Search over pressure for a target volume per atom in BaSe (rock salt)

For BaSe (rock salt), the goal is a volume per atom of 34.98 Å³ within 0.20 Å³, and the pressure that gives it is sought through TPSS calculations in VASP 6.6.1. Only the settings 0, 1, 2 and 4 GPa were available for the runs.

A first run is made at 1 GPa and gives 35.82 Å³. With the value too high, the choice of the next setting follows from the fact that pressure lowers the volume per atom. It is 2 GPa, with a result of 35.01 Å³. With this value inside the tolerance, the search stops after two runs.